### Finding the biaxial strain in the (0001) plane that gives SiGe2Pb (P3m1) a chosen in-plane stress

For SiGe2Pb (P3m1) I look for the biaxial strain in the (0001) plane at which the in-plane stress comes to 1.76 GPa, within 0.20 GPa, using PBEsol calculations in VASP 6.6.1. Keep in mind that the only settings I am able to compute are -1.6, -0.8, +0.8 and +1.6 %.

To start, I take −0.8 % and get −0.87 GPa. I have a value that is too low. Because more stretching needs more tensile stress, the next setting to try is +0.8 %, and it yields 0.87 GPa.

A straight line through the last two runs reaches the target at about +1.62 %. The nearest setting available is +1.6 %, which gives 1.69 GPa. This is near enough to 1.76 GPa, and the search is finished.